We search 11 crystals that contain sulfur for a band gap of 0.66 eV within 0.10 eV, running PBEsol+D3 in SIESTA on one candidate after another. A prior PBE relaxation fixes the structures used here. We have the mean atomic mass for all candidates in advance, as listed here.

| candidate | structure | mean atomic mass (u) |
|---|---|---|
| Hg5Te2S3 | R3m | 135 |
| Lu3CuTe2S3 | P-62m | 104 |
| Si2Ge2SN4O | Cm | 31 |
| Mg6SeS5 | P3m1 | 32 |
| CuBiSCl2 | Cmcm | 75 |
| Cd5Te2S3 | R3m | 91 |
| CsGaS2 | C2/c | 67 |
| Hg6SeS5 | P3m1 | 120 |
| Mg5Te2S3 | R3m | 47 |
| MgZn4SeS4 | R3m | 49 |
| MgZn3Se2S2 | P3m1 | 55 |

Earlier results for crystals that contain sulfur show that a higher mean atomic mass mostly goes with a smaller band gap. This guides the choice of the next candidate.

Starting with MgZn4SeS4, we obtain 1.78 eV.

That is too high, so the next candidate has a higher mean atomic mass: CuBiSCl2, at 75 u. It gives 0.65 eV.

This crystal satisfies the target of 0.66 eV within the tolerance, and the search closes after two runs.